I looked for a crystal among 14 crystals of space group P-3m1 with a mean nearest-neighbour distance of 2.6051 Å, within 0.0400 Å, calculating the mean nearest-neighbour distance for one candidate at a time with LDA in Quantum ESPRESSO. The following table lists the mean atomic mass of each candidate, which was known before the search.

| candidate | mean atomic mass (u) |
|---|---|
| NbBrN | 62.3 |
| SrIn2H2 | 63.9 |
| Be2AlRh3 | 59.0 |
| Sc5InN6 | 35.3 |
| BaMg2As2 | 67.2 |
| HfSnTe4 | 134.6 |
| CaMg2Sb2 | 66.4 |
| SiGe | 50.4 |
| Sr3ZrTi2O9 | 39.6 |
| Ti5NbN6 | 34.7 |
| TiTaCrC | 73.2 |
| SrGa2H2 | 45.8 |
| LiFeS2 | 31.7 |
| SrAl2H2 | 28.7 |

I picked the next candidate using a trend seen in earlier results for crystals of space group P-3m1, where those with a higher mean atomic mass mostly also have a larger mean nearest-neighbour distance.

The first candidate is SrAl2H2, whose mean nearest-neighbour distance comes out as 1.8969 Å. To raise the result, I turned to HfSnTe4, which has a higher mean atomic mass of 134.6 u. Its result is 2.8820 Å. To bring the result down, I turned to TiTaCrC, which has a lower mean atomic mass of 73.2 u. Its result is 2.2503 Å. I stopped the search at this point. The results and the search rule put the wanted mean atomic mass between 73.2 u and 134.6 u, but no untried candidate lies in this interval. Of the crystals I computed, HfSnTe4 came closest, at 2.8820 Å.